Task: find the biaxial strain in the (001) plane at which the density of TiRuW2O8 (P2/m) reaches 8.235 g/cm³, within 0.006 g/cm³. Each trial is a PBEsol calculation in SIESTA. For this exercise, the available settings are limited to 0, +1, +2 and +3 %.

We start at +2 % and obtain 8.195 g/cm³.

So far the result is too low, and it is known that stretching a crystal usually lowers its density. The search therefore continues with 0 % and obtains 8.285 g/cm³.

Drawing a straight line through the last two results gives an estimate of about +1.1 %. We run at +1 %, the nearest available setting, and get 8.233 g/cm³.

With this, the result is within the tolerance and we stop after three runs.

To summarise, the next table shows all of these runs in the order they were performed.

```
strain (%)  density (g/cm³)
2                     8.195
0                     8.285
1                     8.233
```